On the biaxial strain in the (010) plane required for a prescribed in-plane stress of CoPt3Si3Ge (Pm)

For CoPt3Si3Ge (Pm), the biaxial strain in the (010) plane is sought that yields an in-plane stress of -5.054 GPa, with a tolerance of 0.500 GPa. Answers are obtained from r2SCAN+rVV10 calculations carried out with VASP 6.6.1. Runs could be performed exclusively at -2, -1, +1 and +2 %, and no intermediate settings were considered.

The first run, at +1 %, gives 2.664 GPa.

The value obtained so far is too high. Since more stretching needs more tensile stress, the next run used -1 %, which gave -2.532 GPa.

A straight line through the last two runs reaches the target at approximately -2.0 %. The nearest available setting, -2 %, gives -5.396 GPa.

The value thus meets the target of -5.054 GPa within the stated tolerance, and the search ends here after three runs.